The target is a mean nearest-neighbour distance of 2.5578 Å ± 0.0010 Å for GaIn3As4 (Pmm2). The biaxial strain in the (001) plane is varied, and each setting is evaluated with PBEsol in GPAW 26.7.0. Of all conceivable settings, runs are possible only at -1, 0, +1 and +2 %.

The search was started at 0 %, where a value of 2.5505 Å was obtained.

It is known that stretching a crystal usually moves its atoms apart. Because the current value is too low, +2 % was chosen next, and it yielded 2.5661 Å.

Joining the last two results by a straight line puts the target at roughly +0.9 %. At +1 %, the nearest available setting, the result was 2.5580 Å.

The target of 2.5578 Å is thereby met within the tolerance, and the search was stopped.